Finding a crystal with a wanted lattice parameter c among crystals of the WC type

This search goes through 9 crystals of the WC type looking for a lattice parameter c of 2.64 Å within 0.03 Å. The lattice parameter c of each candidate comes from a separate WC calculation in GPAW. The table below lists the mean atomic mass of each candidate, which is already known.

<table>
<tr><th>candidate</th><th>mean atomic mass (u)</th></tr>
<tr><td>AgPt</td><td>151.48</td></tr>
<tr><td>NbN</td><td>53.46</td></tr>
<tr><td>NbS</td><td>62.48</td></tr>
<tr><td>TaN</td><td>97.48</td></tr>
<tr><td>NbC</td><td>52.46</td></tr>
<tr><td>TaP</td><td>105.96</td></tr>
<tr><td>WC</td><td>97.93</td></tr>
<tr><td>BP</td><td>20.89</td></tr>
<tr><td>TaAs</td><td>127.94</td></tr>
</table>

Previous results for crystals of the WC type show lattice parameter c mostly increasing with mean atomic mass, so the candidates are chosen with that in mind.

The first candidate is NbC, and its lattice parameter c comes out at 2.86 Å. The result is above the target. Next is BP, whose mean atomic mass is lower at 20.89 u, and it comes out at 2.65 Å. The result lies within the tolerance, which makes this crystal the answer.